Using PBEsol in the unnamed code, we searched for the thickness of a film with (010) faces at which NiCu2Ag (P2_1/m) has a surface energy of 1.61 J/m², within 0.01 J/m². Only 4, 5.3, 6.6 and 7.9 Å are available as settings for the runs.

The first run, at 7.9 Å, gives 1.58 J/m². Since the first run used an extreme setting and came out too low, the search could only continue in one direction. 5.3 Å was next and gave 1.66 J/m². The results at 5.3 Å and 7.9 Å bracket the target. A run at 6.6 Å, between them, gives 1.61 J/m². This lies within the tolerance, which ends the search after three runs.